At which biaxial strain in the (0001) plane does the density of TaMoSe4 (P-6m2) come to 7.79 g/cm³, within 0.01 g/cm³? We answer this with calculations using PBE+D3(BJ) in the unnamed code. Runs are possible only at 0, +1, +2 and +3 %, and the search therefore stays within this set.

At +2 %, the first calculation yields 7.89 g/cm³.

So far the value is too high. We know that stretching a crystal usually lowers its density. The next run therefore uses +3 % and returns 7.79 g/cm³.

This lies within the tolerance, and the search ends after two runs.